Calculations with PBEsol in Quantum ESPRESSO were used to locate the shear strain between [110] and [001] at which the isotopically pure lattice thermal conductivity at 300 K of CaO (rock salt) came to 26.0 W/(m K), within 0.1 W/(m K). Only the settings 0, +1.5, +3 and +4.5 % were available for the calculations.

The search began at 0 %, which gave 26.9 W/(m K). An extreme setting was used first, and its result was too high. This left settings on one side only. Of these, +3 % was calculated next, with a result of 26.0 W/(m K). This met the target of 26.0 W/(m K) within the tolerance, completing the search after two runs.